## Using the thickness of a film with (010) faces to reach a target band gap for NbVO5 (Cm)

In this example, the question is at which thickness of a film with (010) faces the band gap of NbVO5 (Cm) reaches 2.12 eV, within 0.02 eV. To answer it, we run calculations with PBE in Quantum ESPRESSO. For this question, the allowed settings are 3.7, 5.6, 7.5 and 9.3 Å. A run at any other setting is not possible.

Our first try is at 3.7 Å, and it gives 2.26 eV. Because we started at an extreme setting and the result was too high, there is only one direction left to go. Next comes 7.5 Å, which gives 2.04 eV. The target lies between the results at 3.7 Å and 7.5 Å, so the next run is at 5.6 Å, between the two. It gives 2.12 eV. Since this lies within the tolerance, no further runs are needed.